## The minimum direct gap of ZnSnAs2 (I-42d) as the biaxial strain in the (001) plane is varied

We sought the biaxial strain in the (001) plane at which the minimum direct gap of ZnSnAs2 (I-42d) reaches 0.275 eV, within 0.006 eV. The minimum direct gap was calculated with r2SCAN in the unnamed code. Only -1, -0.5, 0, +0.5 and +1 % are available as settings for the runs.

The run at +1 % gives 0.220 eV. The first run, at one end of the range of settings, gave a value below the target. All remaining settings lay on one side of it. We therefore ran +0.5 % next, which gave 0.276 eV. This is within the tolerance, and the search ends. An interpolation between the runs places exactly 0.275 eV at about +0.509 %.